Calculations with PBEsol in VASP, carried out for one candidate at a time, are used to find which of 11 crystals that contain aluminium has a maximum zone-centre phonon frequency without LO shift of 442.1 cm⁻¹ within 20.0 cm⁻¹. The table below lists the mean nearest-neighbour distance of each candidate, taken from earlier calculations.

```
candidate    structure  mean nearest-neighbour distance (Å)
Al3Ga2As5        I-4m2                                2.457
Ga3AlAs4          P3m1                                2.451
GaAlSb2           R-3m                                2.844
ZnAlInTe2S2         C2                                2.417
Ca2TaAlO6       P4/mmm                                2.034
Mn2ZnAl         P4/mmm                                2.586
TiAl2W            Pmmm                                2.700
CaAlInTe2S2         C2                                2.456
GaAl3N4           P3m1                                1.902
TiNbAl2Ru4      P4/mmm                                2.626
YAl2GaN4          P3m1                                1.947
```

Earlier results for crystals that contain aluminium show that those with a larger mean nearest-neighbour distance mostly have a lower maximum zone-centre phonon frequency without LO shift. This trend guides the choice of candidates.

Calculated first, Ca2TaAlO6 has a maximum zone-centre phonon frequency without LO shift of 819.8 cm⁻¹.

A result above the target calls for a crystal with a larger mean nearest-neighbour distance. The next candidate, Mn2ZnAl (2.586 Å), gives 319.0 cm⁻¹.

The last two results, taken on a straight line, point to a mean nearest-neighbour distance of about 2.450 Å. The closest remaining crystal, Ga3AlAs4 with 2.451 Å, gives 364.1 cm⁻¹.

As the result falls short of the target, the next candidate has a smaller mean nearest-neighbour distance. This is ZnAlInTe2S2, at 2.417 Å, which gives 428.8 cm⁻¹.

This crystal thus meets the target of 442.1 cm⁻¹ within the tolerance and ends the search after four runs.